Matching a required minimum direct gap of WS2 (single layer) through the biaxial strain in its plane

I wanted to know at which biaxial strain in its plane the minimum direct gap of WS2 (single layer) would come to 2.16 eV, within 0.02 eV. This was worked out with GFN1-xTB calculations in tblite 0.8.0. Calculations could be done only for the settings -0.8, 0, +0.8 and +1.6 %, and no values between or beyond these were available.

I started at +0.8 %, which gave 2.02 eV. The value was below the target. Since one run could not show the direction, a second run was made at +1.6 %, which gave 1.90 eV.

A linear estimate based on the last two runs gave about -0.13 %. The run at the nearest available setting, 0 %, gave 2.16 eV. As this was close enough to 2.16 eV, the search was finished.

All the runs described above are listed in the table below, in the order in which they were carried out.

```json
[
  {"strain (%)": 0.8, "minimum direct gap (eV)": 2.02},
  {"strain (%)": 1.6, "minimum direct gap (eV)": 1.90},
  {"strain (%)": 0, "minimum direct gap (eV)": 2.16}
]
```